Among 12 crystals of space group P6/mmm, one with a volume per atom of 16.7 Å³, within 1.0 Å³, is sought. Each candidate gets its own PBE calculation in VASP 6.6.1. The mean atomic mass is already known for every candidate and is listed below.

```json
[
  {"candidate": "Y3Mg2I2", "mean atomic mass (u)": 81.30},
  {"candidate": "MnSi4", "mean atomic mass (u)": 33.46},
  {"candidate": "Ca2SnO3", "mean atomic mass (u)": 41.14},
  {"candidate": "Si3As2", "mean atomic mass (u)": 46.82},
  {"candidate": "Zr2SiC2", "mean atomic mass (u)": 46.91},
  {"candidate": "SiAs5", "mean atomic mass (u)": 67.12},
  {"candidate": "InSe5", "mean atomic mass (u)": 84.95},
  {"candidate": "Rb5Na2S", "mean atomic mass (u)": 63.17},
  {"candidate": "Li3Os", "mean atomic mass (u)": 52.76},
  {"candidate": "SrCl2", "mean atomic mass (u)": 52.84},
  {"candidate": "NaF2", "mean atomic mass (u)": 20.33},
  {"candidate": "ZnCdSe2", "mean atomic mass (u)": 83.93}
]
```

Earlier results for crystals of space group P6/mmm show that those with a higher mean atomic mass mostly have a larger volume per atom. This guides the choice.

The first candidate is InSe5. Its volume per atom comes out as 27.0 Å³. Since the value is too high, SiAs5 is tried next for its lower mean atomic mass of 67.12 u. It gives 21.0 Å³. The last two results give a linear estimate of about 54.34 u for the mean atomic mass. Among the remaining crystals SrCl2 is closest, at 52.84 u. It gives 26.6 Å³. For SrCl2 the value moved away from the target, against the rule of thumb. The mean atomic mass alone does not decide, and the search continues. Since the value is too high, MnSi4 is tried next for its lower mean atomic mass of 33.46 u. It gives 14.8 Å³. A straight line through the last two results puts the target at a mean atomic mass of about 36.58 u. Of those left, Ca2SnO3 comes nearest (41.14 u) and gives 16.5 Å³. That matches the target of 16.7 Å³ within the tolerance. Search done after five runs.